We want to find the biaxial strain in the (001) plane at which AlGa3O6 (Cm) has a band gap of 2.758 eV, allowing a tolerance of 0.030 eV. The calculations use PBEsol in VASP. We were able to run the calculations at -3, -1.5, 0, +1.5 and +3 %, and at no other settings.

A first calculation at 0 % gives a value of 2.635 eV.

The first value is too low. A run at +1.5 % is needed to establish the direction, and it gives 2.477 eV.

A straight line through the last two runs reaches the target at about -1.2 %. The nearest available setting is -1.5 %, which gives 2.760 eV.

This lies within the tolerance, which completes the search.